**Finding the pressure at which ScZrNi3Ru3 (P-4m2) reaches a wanted lattice parameter c**

At which pressure does the lattice parameter c of ScZrNi3Ru3 (P-4m2) reach 7.45 Å, within 0.01 Å? We answer this with PET-MAD-S 1.6 calculations in UPET 0.3.1. Runs can be performed at 0, 2.5, 5 and 7.5 GPa, but not at any intermediate setting.

Starting at 0 GPa, we obtain 7.49 Å. So far the value is too high. We know that pressure usually shortens the lattice parameters, so the search continues with 5 GPa and obtains 7.42 Å. A straight line through the last two runs reaches the target at about 2.9 GPa. The nearest available setting, 2.5 GPa, gives 7.45 Å. This is within the tolerance, so the search ends here after three runs.